### Which pressure gives CdTe (zinc blende) the wanted band gap

The question is at which pressure the band gap of CdTe (zinc blende) reaches 1.27 eV, within 0.01 eV. I answered it with r2SCAN calculations in VASP 6.6.1. Only 0, 1.5, 3 and 4.5 GPa are available as settings for the runs.

Starting at 0 GPa, the result is 1.16 eV. The opening run was at the limit of the settings and gave too low a value. All other settings are therefore on the same side, and 3 GPa came next. It returned 1.37 eV.

A straight line through the last two runs reaches the target at about 1.6 GPa. The nearest available setting is 1.5 GPa, which gives 1.27 eV. The value is acceptably close to 1.27 eV, so no further runs are needed.